We search 8 crystals of space group P3m1 for one with a minimum direct gap of 2.34 eV. A deviation of up to 0.10 eV is accepted. Each candidate is calculated in turn with PBE0 in VASP 6.6.1. All structures had already been relaxed with PBE. This is a different method from the one used for the values.

Before the search, the mean atomic mass is known for all candidates. Here are the values.

<table>
<tr><th>candidate</th><th>mean atomic mass (u)</th></tr>
<tr><td>MgZn3Te2S2</td><td>67</td></tr>
<tr><td>ZrHfTiO6</td><td>46</td></tr>
<tr><td>MgHg3Te2S2</td><td>118</td></tr>
<tr><td>BaCd2SeC</td><td>91</td></tr>
<tr><td>YAlN2</td><td>36</td></tr>
<tr><td>GaInSb2</td><td>107</td></tr>
<tr><td>MgCd3Te2S2</td><td>85</td></tr>
<tr><td>MgSnN2</td><td>43</td></tr>
</table>

Among crystals of space group P3m1, a higher mean atomic mass mostly goes with a smaller minimum direct gap. Earlier results show this. We use it to choose the next candidate.

We start with ZrHfTiO6. The calculation gives 4.20 eV. Since the result is too high, the next candidate has a higher mean atomic mass. It is MgCd3Te2S2, whose mean atomic mass is 85 u. The calculation gives 1.75 eV. A linear estimate suggests a mean atomic mass of about 76 u. No remaining candidate is closer to this than MgZn3Te2S2, at 67 u. The calculation gives 2.11 eV. This search did not find a suitable crystal. For the target of 2.34 eV, the wanted mean atomic mass should lie between 46 u and 67 u. This range follows from the results so far and from the rule used in the search. No candidate still to be tried falls in it. The closest result in three runs was 2.11 eV, found for MgZn3Te2S2.